A target substitution energy among zinc-doped crystals

The question is which of 11 zinc-doped crystals reaches a substitution energy of 1.63 eV, to within 0.07 eV. Each candidate is calculated in turn using PET-OMat-S in UPET 0.3.1.

For each candidate, the change in volume per atom was already available from earlier calculations:

```
candidate    crystal structure                      defect  change in volume (%)
CuPt                      R-3m  Zn-doped, cell of 32 atoms                -0.346
TiTaAlC                  P-3m1  Zn-doped, cell of 32 atoms                 0.075
InBP2                      R3m  Zn-doped, cell of 28 atoms                -2.866
GePbB2O6                   R-3  Zn-doped, cell of 40 atoms                 2.519
Ni2Pt2SiGe3                 Pm  Zn-doped, cell of 32 atoms                 0.104
Al7CuRu8                I4/mmm  Zn-doped, cell of 32 atoms                 0.126
Ac4LiHgGe2                R-3m  Zn-doped, cell of 32 atoms                -0.828
Cu3Sn                 P6_3/mmc  Zn-doped, cell of 24 atoms                -2.546
Li9Al4                    C2/m  Zn-doped, cell of 26 atoms                -0.352
Al5CoAg2                 P-3m1  Zn-doped, cell of 32 atoms                -0.302
Al2SbAs                    R3m  Zn-doped, cell of 32 atoms                -0.103
```

The choice was guided by earlier results for zinc-doped crystals, among which those with a larger change in volume per atom mostly also have a higher substitution energy.

The first calculation, for Zn-doped InBP2, gives -0.88 eV. This is too low, so a crystal with a larger change in volume per atom is next: Zn-doped Li9Al4, whose change in volume per atom is -0.352 %. It gives 0.05 eV. The value lies below the target. The next candidate, Zn-doped Al7CuRu8, has a larger change in volume per atom of 0.126 % and gives 1.62 eV. This crystal meets the target within the tolerance, which ended the search after three runs.